**Finding the thickness of a film with (100) faces that gives Ca2SnO4 (Pbam) the right mean nearest-neighbour distance**

To settle which thickness of a film with (100) faces yields a mean nearest-neighbour distance of 2.104 Å for Ca2SnO4 (Pbam), within 0.001 Å, a series of r2SCAN+rVV10 calculations was run in the unnamed code. Because runs can only be performed at 5.7, 8.6, 11.5 and 14.3 Å, the question comes down to choosing among these settings.

At 8.6 Å, the opening run comes out at 2.120 Å. Too high, then. With just one result there is no telling which way to turn, so the search tries 11.5 Å next and obtains 2.125 Å. That moved away from the target, so the search turns around and tries 5.7 Å on the other side, obtaining 2.103 Å. That falls inside the tolerance, which brings the search to a close.